In this exercise we look among 10 single layers that contain selenium for one with an effective hole mass of 0.528 mₑ, within 0.030 mₑ. The effective hole mass is calculated for one candidate at a time with PBE in VASP.

The table below lists the band gap of every candidate, taken from earlier calculations.

| candidate | band gap (eV) |
|---|---|
| InSb3Te4Se2 | 0.510 |
| Ge3Pb5Se8 | 1.175 |
| Bi3Sb3Se8S | 0.629 |
| Sc2TeSeS | 1.054 |
| WMoTe2SeS | 1.226 |
| Zr2TiSe2S4 | 0.417 |
| Hf4Se5S3 | 0.710 |
| PdPtTe2Se2 | 1.249 |
| Hf2TiSe2S4 | 0.381 |
| HfPtSe3S | 0.561 |

For single layers that contain selenium, earlier results suggest that a larger band gap mostly goes with a larger effective hole mass. This trend helps us decide which candidate to try next. The first candidate is WMoTe2SeS, and the calculation gives 3.287 mₑ. Since we are above the target, the next candidate should have a smaller band gap. We choose Zr2TiSe2S4, whose band gap is 0.417 eV, and get 0.181 mₑ. A straight line through the last two results puts the target at a band gap of about 0.507 eV. Nearest remaining: InSb3Te4Se2 (0.510 eV), which gives 0.544 mₑ. This matches the target of 0.528 mₑ, so the search stops after three runs.